We ask at which strain along [100] under uniaxial stress the density of Si5GeC4 (Imm2) reaches 3.70 g/cm³, within 0.01 g/cm³, and answer this with calculations using PET-MAD-S 1.6 in UPET. We restrict the runs to -2, -1, 0, +1 and +2 %, and no intermediate settings are computed.

A first run at 0 % returns 3.65 g/cm³. The current result is too low, and stretching a crystal usually lowers its density. The next run therefore uses −1 % and yields 3.67 g/cm³. The two most recent runs define a straight line that meets the target at about −2.5 %. The run at −2 %, the nearest available setting, gives 3.70 g/cm³. With this result inside the tolerance, the search concludes.